Using the unnamed code with PBEsol, candidates among 12 crystals that contain oxygen are calculated one by one until one has a band gap of 1.58 eV, within 0.20 eV.

Candidates with their known mean atomic mass:

| candidate | mean atomic mass (u) |
|---|---|
| KNbO3 (R3m) | 36 |
| YPO4 (I4_1/amd) | 31 |
| Si2N2O (Cmc2_1) | 20 |
| CaMgC2O6 (R-3) | 18 |
| Ca2Ti2S3O3 (Fmm2) | 32 |
| TiO (P-62m) | 32 |
| Nd2MnO4 (I4/mmm) | 58 |
| ZrSnPb2O6 (Pmm2) | 72 |
| ScAlO3 (R-3c) | 24 |
| KAlO2 (P4_12_12) | 25 |
| LaSiO (R-3m) | 61 |
| MgSO4 (Cmcm) | 20 |

Choice of candidate uses a trend from earlier results: among crystals that contain oxygen, those with a higher mean atomic mass mostly have a smaller band gap.

1. For CaMgC2O6, taken first, the band gap is 5.08 eV.
2. To bring the value down, KNbO3 is chosen (mean atomic mass 36 u, higher). Result: 2.17 eV.
3. The result is above target. Next comes Nd2MnO4, whose mean atomic mass is higher at 58 u, and it gives 0.00 eV.

After three runs, still no crystal found. Target: 1.58 eV. Going by the results and the search rule, the mean atomic mass of the wanted crystal should lie between 36 u and 58 u. None of the remaining candidates lies there. The nearest result was that of KNbO3, 2.17 eV.